For C (single layer), the strain along the line at right angles to a shortest lattice vector under uniaxial stress is varied until the mean nearest-neighbour distance comes to 1.4002 Å, within 0.0005 Å. The calculations use AIREBO in LAMMPS 22 Jul 2025. Calculations are limited to -1, -0.5, 0, +0.5 and +1 %.

Starting at 0 % gives 1.3967 Å. Because stretching a crystal usually moves its atoms apart, a value that is too low calls for a move toward +0.5 %. That run gives 1.3986 Å. The last two results, joined by a straight line, reach the target at about +0.92 %. At +1 %, the nearest available setting, the result is 1.4005 Å. This is within the tolerance, and the search ends after three runs.